## Tuning the density of TiNbAlC (P-6m2) by biaxial strain in the (0001) plane

The task is to locate the biaxial strain in the (0001) plane at which TiNbAlC (P-6m2) reaches a density of 5.33 g/cm³, with a tolerance of 0.01 g/cm³. Calculations were done with rev-vdW-DF2 in CP2K. Runs are available only at -0.8, 0, +0.8 and +1.6 %.

Starting at 0 % yields 5.28 g/cm³. So far the value is too low, and stretching a crystal usually lowers its density. On that basis -0.8 % is next. Outcome: 5.33 g/cm³. That is within tolerance of the target, so the search stops here.